Calculations with LAK in VASP 6.6.1 are used to find the pressure at which the lattice parameter a of CoSbO3 (P4mm) comes to 3.726 Å, within 0.002 Å. Calculations can be run only at the settings 0, 3, 6 and 9 GPa, so the answer has to be taken from among these values.

A first run is made at 0 GPa. It gives 3.741 Å. Here the value is too high, and pressure usually shortens the lattice parameters. This points to 3 GPa as the next setting, which yields 3.725 Å. Since this falls within the tolerance, the search is complete after two runs.